Which of the crystals of three elements has the wanted band gap

The task is to find, among 15 crystals of three elements, one with a band gap of 4.15 eV within 0.20 eV. Each candidate is calculated in turn with G0W0@PBE in VASP 6.6.1. All structures come from an earlier relaxation with PBE, a different method.

For all candidates, the mean atomic mass is given below:

| candidate | mean atomic mass (u) |
|---|---|
| AlGaO3 (R3c) | 28.9 |
| CuScO2 (P6_3/mmc) | 35.1 |
| CaMg2Sb2 (P-3m1) | 66.4 |
| AlB3P4 (P-43m) | 22.9 |
| AlAuO2 (P6_3/mmc) | 64.0 |
| Al4Sb3As (P-43m) | 68.5 |
| ScAl3N4 (P3m1) | 22.7 |
| Na3SbSe4 (I-43m) | 63.3 |
| ZnPb2S3 (P3m1) | 96.0 |
| HfTiO4 (Pmma) | 48.4 |
| AlBP2 (P-4m2) | 24.9 |
| NaIO4 (I4_1/a) | 35.6 |
| SnSiO4 (P-6m2) | 35.1 |
| SiGeC6 (P-4m2) | 21.6 |
| NaLiSe (half-Heusler) | 36.3 |

Guide for the choice: in earlier results for crystals of three elements, the band gap is mostly smaller where the mean atomic mass is higher.

First comes AlGaO3. Its band gap is 5.74 eV.

Too high. Next is HfTiO4, chosen for its higher mean atomic mass of 48.4 u, and it gives 3.68 eV.

The straight line through the last two points meets the target at a mean atomic mass near 44.0 u. The candidate closest to this is NaLiSe (36.3 u): 4.09 eV.

Here the crystal meets the target of 4.15 eV, and no further candidates need checking.